**Matching a required density within a set of crystals that contain selenium**

Our goal is a crystal with a density of 6.1 g/cm³, allowing 0.1 g/cm³ either way. There are 12 crystals that contain selenium to choose from, and each calculation, done with PET-MAD-S 1.6 in UPET 0.3.1, covers one of them.

We already know the mean atomic mass of every candidate, as listed below.

```
candidate           mean atomic mass (u)
Zn3HgTe2Se2 (Cm)                   101.2
CdSe2O5 (C2/c)                      43.8
Sr2Ti2Se3O3 (Cmmm)                  55.6
HgSe2 (Pa-3)                       119.5
CsK3Se6 (Cm)                        72.4
ZnHg3Te3Se (R3m)                   141.1
KAg3Se2 (C2/m)                      86.8
Ti2SeS (Imm2)                       51.7
HgCdSe2 (Pmn2_1)                   117.7
MgSn4Te4Se (I4mm)                  108.9
Sb4Te4SeS (Pm)                     110.8
ZnCu2SnSe2S2 (P-4)                  66.7
```

For crystals that contain selenium, earlier results show the mean atomic mass and the density mostly rising together, so a higher mean atomic mass suggests a higher density. That guides our choice.

1. Starting with Sr2Ti2Se3O3, we get 5.0 g/cm³.
2. This is too low, so a crystal with a higher mean atomic mass is chosen next: KAg3Se2, with a mean atomic mass of 86.8 u. It gives 5.9 g/cm³.
3. Drawing a straight line through the last two points, we expect the target near a mean atomic mass of 93.7 u. The closest candidate left is Zn3HgTe2Se2, at 101.2 u. Its result is 6.2 g/cm³.

This crystal meets the target, and we have found it after three runs.